We want to find the thickness of a film with (11-20) faces at which the surface energy of AlBAs2 (R3m) reaches 0.52 J/m², within 0.01 J/m². To answer this, we run calculations with PBE in GPAW. We can only run the calculations at 5.6, 9.3, 13 and 16.7 Å.

The search starts at 16.7 Å, where the result is 0.44 J/m².

I start at one end of the range, and the result falls short. This leaves settings on one side only. With 9.3 Å, the value becomes 0.52 J/m².

This meets the target of 0.52 J/m² within the tolerance, and the search finishes after two runs.